### Tuning the change in volume per atom of Cd2TeSe (P-6m2) by pressure

We ask at which pressure the change in volume per atom of Cd2TeSe (P-6m2) reaches -2.55 %, within 0.30 %, and answer with PBE calculations in GPAW 26.7.0. Runs are available at 1.5, 3, 4.5 and 6 GPa and at no other setting.

The first run, at 4.5 GPa, gives -6.96 %. The result is too low. One point does not fix the direction, so we test 3 GPa, which yields -4.93 %. A straight line through the last two runs reaches the target at about 1.2 GPa. The nearest available setting, 1.5 GPa, gives -2.63 %. The value is close enough to the target, so the search concludes after three runs.